I searched for the biaxial strain in the (001) plane at which the band gap of Ga2BAs2P (Imm2) is 0.211 eV, give or take 0.006 eV, using PBEsol in VASP 6.6.1. Keep in mind that the calculations can only be done at 0, +1, +2 and +3 %.

I started at 0 %, which gave 0.256 eV. After the first result came back too high at an end of the range, the search could only go one way. +1 % was next in line and returned 0.228 eV.

Going by a straight line through the last two points, about +1.6 % should hit the target. The nearest setting, +2 %, gave 0.200 eV. Neither of the adjacent settings +1 % and +2 % gets within the tolerance, although 0.211 eV lies between what they give. The best of them is +2 %, with 0.200 eV. By linear interpolation the target would be reached at about +1.6 %, which is not one of the available settings.

All of the runs above are collected here in the order I ran them.

| strain (%) | band gap (eV) |
|---|---|
| 0 | 0.256 |
| 1 | 0.228 |
| 2 | 0.200 |